To find which of 12 films that contain selenium reached an ionisation energy of 5.32 eV, within 0.08 eV, candidates were calculated singly with LAK in VASP 6.6.1. The structures used here had first been relaxed with PBE. Previous calculations supplied the starting point, namely the band gap of each candidate, listed here.

| candidate | crystal structure | film | band gap (eV) |
|---|---|---|---|
| Y2Si2SeO6(110) | – | 11 Å, Se at the surface | 4.4 |
| Mg4CdSe5(11-20) | R3m | 8.5 Å | 2.9 |
| Ge3TeSeS(010) | Cm | 6.0 Å | 1.0 |
| Bi2SeO2(101) | I4/mmm | 11.2 Å | 1.9 |
| SnPbTeSe(11-20) | R3m | 6.7 Å | 0.5 |
| Pb2SeS(11-20) | R-3m | 4.3 Å | 2.0 |
| MgCdSeS(11-20) | R3m | 8.4 Å | 2.8 |
| Cd3TeSeS(100) | Imm2 | 8.9 Å | 1.6 |
| Zn3Cd2TeSe4(100) | Imm2 | 8.5 Å | 2.0 |
| CdPbTeSe(11-20) | R3m | 8.7 Å | 2.1 |
| SnPb2Se2S(11-20) | P3m1 | 8.6 Å | 1.3 |
| MgSe(110) | rock salt | 11.7 Å | 1.9 |

For films that contain selenium, earlier results suggested that a larger band gap usually meant a higher ionisation energy, so the search followed that lead.

The calculation for SnPb2Se2S(11-20), the first candidate, gave 4.58 eV. Too low, and the search moved to a larger band gap, choosing CdPbTeSe(11-20) (2.1 eV), which gave 5.34 eV. With that result, the search had found its crystal after two runs.